The runs below search for the biaxial strain in the (11-20) plane that gives GaAs (wurtzite) a mean nearest-neighbour distance of 2.4596 Å, allowing 0.0020 Å either way. They were done with HSE06 in VASP. The data set contains runs for -3, -1.5, 0, +1.5 and +3 %, and for no other settings.

The first run, at -1.5 %, gives 2.4319 Å. At this point the value is too low. The search continues on the side given by the fact that stretching a crystal usually moves its atoms apart, which leads to +1.5 % and a result of 2.4655 Å. The results at -1.5 % and +1.5 % enclose the target. The run at 0 %, between them, gives 2.4548 Å. The search ends without a match. Of the available settings, 0 % and +1.5 % are neighbours, and their results fall on either side of 2.4596 Å. Neither lies within the tolerance. The nearer one is 0 %, at 2.4548 Å. Interpolating linearly between them gives about +0.7 % for the target.

Below, the runs described in this section are gathered in one table, kept in the order in which they were made.

```
strain (%)	mean nearest-neighbour distance (Å)
-1.5	2.4319
1.5	2.4655
0	2.4548
```